At which strain along [0001] under uniaxial stress does the minimum direct gap of AlIn2N3 (P-3m1) reach 1.12 eV, within 0.03 eV? Calculations with revPBE in SIESTA 5.4.2 can answer this. Before these calculations, the structures had been relaxed with PBEsol. Runs were possible at a fixed set of settings only. These were -2.4, -1.2, 0, +1.2 and +2.4 %.

At 0 %, the calculation gives 1.27 eV. That is too high. One run does not show which way to go, so we try -2.4 %. It gives 1.51 eV. A linear estimate puts the target at roughly +1.5 %. We try +1.2 %, the nearest setting, and get 1.14 eV. That meets the target of 1.12 eV, so the search is over.